**Selecting from crystals of space group Immm by minimum direct gap**

We seek, among 8 crystals of space group Immm, one with a minimum direct gap of 0.31 eV (tolerance 0.05 eV). Candidates are calculated one by one with PBEsol in FLEUR. All structures were first relaxed using r2SCAN. Each candidate's mean atomic mass is already available and is listed here.

```
candidate  mean atomic mass (u)
ScAl2N3                    23.5
ScIn2N3                    52.8
Sc4InN5                    36.5
ZrTiGe2O8                  34.4
Ge2PbTe3                  122.5
Hf2GeO6                    58.4
ScGa2N3                    37.7
Pb3Se2S                   135.3
```

Earlier results for crystals of space group Immm show that those with a higher mean atomic mass mostly have a smaller minimum direct gap. This guides the choice.

We begin with ZrTiGe2O8, which gives 1.38 eV. Above target, so the next candidate has a higher mean atomic mass. This is Ge2PbTe3, at 122.5 u, giving 0.47 eV. The result is too high, so a crystal with a higher mean atomic mass comes next: Pb3Se2S, with a mean atomic mass of 135.3 u. It gives 0.29 eV. This is the crystal we were looking for, so the search ends here.